Problem: find a crystal among 13 crystals of space group I4mm with a net spin moment per atom of 0.47 μB, within 0.06 μB. Method: calculate the net spin moment per atom with PBEsol in SIESTA, candidate by candidate. We begin from earlier calculations, which give the following density of states near the Fermi level for the candidates.

```
candidate   DOS within 0.2 eV of the Fermi level (states/eV per atom)
LuVHg                                                           0.955
FeCoPt                                                          1.055
CoNiCu                                                          0.856
ScVHg                                                           0.879
ScInNiO4                                                        0.260
FeCoPd                                                          1.001
Hf2Ti2CrN5                                                      0.371
HfTiCrN3                                                        0.364
MnCoNi                                                          1.545
AlCoRu                                                          0.783
LuScNiO4                                                        0.201
LaScNiO4                                                        0.250
CoNiPd                                                          1.264
```

Among crystals of space group I4mm, a higher density of states near the Fermi level mostly goes with a larger net spin moment per atom, according to earlier results. We use this to choose the next candidate. For the first candidate, FeCoPd, the calculation gives 1.60 μB. Since the value is too high, we choose LaScNiO4, whose density of states near the Fermi level is lower, at 0.250 states/eV per atom. Its result is 0.07 μB. A straight line through the last two results puts the target at a density of states near the Fermi level of about 0.446 states/eV per atom. Among the remaining candidates, Hf2Ti2CrN5 comes nearest, with 0.371 states/eV per atom, and gives 0.24 μB. This is too low, so the next candidate should have a higher density of states near the Fermi level: AlCoRu, with 0.783 states/eV per atom. It gives 0.69 μB. Across four runs, no crystal was found that meets the requirement. The reasoning is as follows: the rule and the results gathered so far point to a density of states near the Fermi level between 0.371 states/eV per atom and 0.783 states/eV per atom, but none of the candidates still untried has a value in that window. The closest result was obtained for AlCoRu, namely 0.69 μB.